The question is at which strain along a shortest lattice vector under uniaxial stress the minimum direct gap of MgSn2O3 (single layer) reaches 2.40 eV, within 0.01 eV. Calculations with PBE in FLEUR MaX-R8.1 answer it. The geometries come from a prior relaxation with LDA. Runs are possible only at the following settings: 0, +1, +2 and +4 %.

The first run is made at +4 %. It gives 2.49 eV. Step one took the extreme setting. The value came out too high. This leaves settings on a single side. +2 % is chosen next. The result is 2.44 eV. A linear estimate from the last two runs gives about +0.4 %. The closest setting available is 0 %. The run there gives 2.38 eV. By a straight line through the last two points, the target lies near +0.7 %. +1 % is the nearest setting available. It yields 2.41 eV. This matches the target of 2.40 eV closely enough. The search ends.

Every run described above appears in the next table. The order matches the order of the calculations.

\begin{tabular}{lr}
\hline
strain (\%) & minimum direct gap (eV) \\
\hline
4 & 2.49 \\
2 & 2.44 \\
0 & 2.38 \\
1 & 2.41 \\
\hline
\end{tabular}